At which pressure does the c-axis Drude plasma energy of MoB2 (P6/mmm) reach 9.14 eV, within 0.02 eV? Calculations with PBEsol in the unnamed plane-wave code are used to answer this. Calculations are available at 0, 4, 8, 12 and 16 GPa and at no other settings.

Starting at 0 GPa gives a value of 9.03 eV. Too low a value from the first run, made at the end of the available range, leaves only one direction open. The next run therefore uses 8 GPa and gives 9.27 eV.

Fitting a straight line to the last two runs gives an estimate of about 3.7 GPa for the target. With 4 GPa as the nearest available setting, the result is 9.15 eV. Here the result agrees with the target of 9.14 eV to within the tolerance, and the search closes after three runs.